Among 14 crystals that contain boron, we look for one whose Grüneisen parameter is 0.650, give or take 0.030, using PET-OMAD-S in UPET to calculate one candidate after another.

The following table lists the shear modulus of the candidates, known from earlier calculations.

\begin{tabular}{lr}
\hline
candidate & shear modulus (GPa) \\
\hline
MgSnB2O6 (R-3) & 87.3 \\
Zr2HfB6 (R-3m) & 205.4 \\
TiB (Pnma) & 163.3 \\
B6Sb5As (Cm) & 71.5 \\
AlB3N4 (Cm) & 212.7 \\
AlBAs2 (R3m) & 49.5 \\
Al3BP4 (P-43m) & 51.3 \\
InB3As4 (P-43m) & 53.6 \\
Ta2VB6 (R-3m) & 208.9 \\
VB2 (P6/mmm) & 234.1 \\
Sc3PbB (Pm-3m) & 68.0 \\
Al2BAsP2 (I-4m2) & 48.4 \\
Sc3SnB (Pm-3m) & 68.5 \\
V2MoB6 (R-3m) & 187.2 \\
\hline
\end{tabular}

Earlier results for crystals that contain boron show that those with a higher shear modulus mostly have a larger Grüneisen parameter. This guides the choice of the next candidate. Calculated first, Sc3SnB yields a Grüneisen parameter of 1.145. The value is above the target, so the next choice is Al2BAsP2, with a lower shear modulus of 48.4 GPa, and it gives 0.607. If the last two results are joined by a straight line, the target falls at a shear modulus of roughly 50.0 GPa. Of the remaining crystals, AlBAs2 (49.5 GPa) is nearest, and it yields 0.658. That matches the target of 0.650 within the tolerance, so the search ends with this crystal.